## Finding the strain along [001] under uniaxial stress that gives Pt2Ge3 (Pnma) the wanted mean nearest-neighbour distance

Here's the question: at which strain along [001] under uniaxial stress does the mean nearest-neighbour distance of Pt2Ge3 (Pnma) reach 2.4981 Å, to within 0.0010 Å? We answer it with PBEsol calculations in VASP. Here the choice is fixed in advance: a run is possible at 0, +0.8, +1.6 and +2.4 % and at no other setting.

First we try 0 %, which gives 2.4949 Å.

With the value too low, and given that stretching a crystal usually moves its atoms apart, the next setting to try is +0.8 %. It gives 2.4999 Å.

Neither 0 % nor +0.8 % gets within the tolerance, even though 2.4981 Å lies between their results and they are neighbouring settings. So no setting fits. +0.8 % is the nearer one at 2.4999 Å, and a straight-line estimate gives about +0.51 %.